# Setting the volume per atom of Sn (I4_1/amd) by adjusting the strain along [001] under uniaxial stress

Problem: find the strain along [001] under uniaxial stress for which the volume per atom of Sn (I4_1/amd) is 25.92 Å³, within 0.01 Å³. Method: calculations with LDA, carried out in CP2K 2026.2. Keep in mind that the crystal can be computed at -1, -0.5, 0, +0.5 and +1 % only.

A first run is made at 0 %, and it gives 26.04 Å³. It is known that stretching a crystal usually gives it more volume. Since the value so far is too high, this points the search toward −0.5 %, and that setting gives 25.98 Å³. A straight line through the last two runs reaches the target at about −1.00 %. The nearest available setting is −1 %, which gives 25.92 Å³. The run at −1 % gives 25.92 Å³, within the allowed range around 25.92 Å³. So the answer is −1 %, found in three runs.

To close, the runs are gathered in one table, kept in the order in which they were made.

| strain (%) | volume per atom (Å³) |
|---|---|
| 0 | 26.04 |
| −0.5 | 25.98 |
| −1 | 25.92 |